The runs below search for the biaxial strain in the (001) plane that gives Sn (diamond) a strain normal to the plane of 1.5 %, allowing 0.1 % either way. They were done with r2SCAN in VASP. Calculations exist at -1.5, -0.75, +0.75 and +1.5 %. Settings in between were not run.

A first run is made at −0.75 %. It gives 0.7 %. Because a crystal that is stretched in a plane usually gets thinner across it, a value that is too low tells us which side to search next. The next setting is −1.5 %, with a result of 1.4 %. This meets the target of 1.5 % within the tolerance. The search took two runs in total.